**Adjustment of pressure to reach the required minimum optical phonon frequency of BaZrO3 (cubic perovskite)**

This memo records a search for the pressure at which BaZrO3 (cubic perovskite) has a minimum optical phonon frequency of 109.2 cm⁻¹, within 1.0 cm⁻¹, using PBEsol in VASP 6.6.1. The accessible settings are limited to 0, 3, 6 and 12 GPa.

Starting at 0 GPa, the calculation gives 102.3 cm⁻¹. The first run used an end setting of the range and the result was too low. Only settings on one side remain. The next run uses 3 GPa, which gives 109.7 cm⁻¹. The target of 109.2 cm⁻¹ is met within tolerance, and the search stops here. Interpolated between runs, the value would be exactly 109.2 cm⁻¹ at roughly 2.80 GPa.